Calculations with SCAN in VASP were used to find the biaxial strain in its plane at which Mo2SeS3 (single layer) has a band gap of 1.611 eV, within 0.020 eV. The calculations are limited to 0, +0.5, +1 and +2 %.

At 0 %, the first calculation gave 1.717 eV. The search began at an extreme setting. That run gave a value above the target. All remaining candidates therefore lie on one side. The next run, at +0.5 %, gives 1.602 eV. This meets the tolerance. In total, the search required two runs. An interpolation between the runs places the exact value of 1.611 eV at about +0.461 %.